### Finding the strain along [001] under uniaxial stress that gives HfSeS (P2_1/m) the wanted band gap

For HfSeS (P2_1/m), we search for the strain along [001] under uniaxial stress that gives a band gap of 0.59 eV within 0.01 eV, calculating each setting with PBE+D3(BJ) in VASP. Keep in mind that calculations are available only at -1.6, -0.8, 0, +0.8 and +1.6 %, so the answer has to be one of these settings.

A first run at −0.8 % gives 0.51 eV. This is too low, and one run does not tell us which way to go. A second run at 0 % gives 0.55 eV.

The linear estimate through the last two runs is about +0.80 %. At +0.8 %, the nearest setting available, the result is 0.57 eV. A linear estimate from the last two points puts the target near +1.60 %. We take the closest setting, +1.6 %, and obtain 0.59 eV. This is within the tolerance, so the search stops here.